Task: find which of 12 crystals that contain aluminium had a longitudinal speed of sound of 9.0 km/s, within 0.1 km/s. The longitudinal speed of sound was calculated with PET-OMat-S in UPET 0.3.1, one candidate at a time.

The table gives the known mean atomic mass of every candidate.

```
candidate,structure,mean atomic mass (u)
Al5GaN6,P31m,24.06
AlRu2Mo,Heusler,81.27
La3Al2FeO9,Cmmm,44.70
TiAlCoCu,P4mm,49.33
AlMo3,Immm,78.71
Al4GaAs5,Imm2,55.23
YAl2GaN4,P-42m,33.58
Nb6AlIr,Pm-3,97.08
Al3PtRhRu,P4mm,80.00
Al5Co2Ir3,C2/m,82.94
AlCo2Cu,P3m1,52.10
Al4InN5,Immm,29.28
```

Among crystals that contain aluminium, a higher mean atomic mass had mostly gone with a lower longitudinal speed of sound in earlier results. The search was steered by this. First candidate: La3Al2FeO9. Its longitudinal speed of sound came out as 6.9 km/s. Too low, so a crystal with a lower mean atomic mass was taken next: Al5GaN6 (mean atomic mass 24.06 u). It gave 9.7 km/s. Linear estimate from the last two results: target at a mean atomic mass of about 29.22 u. Closest remaining candidate was Al4InN5 (29.28 u). Result: 9.0 km/s. That matched the target of 9.0 km/s within the tolerance, and the search among crystals stopped here.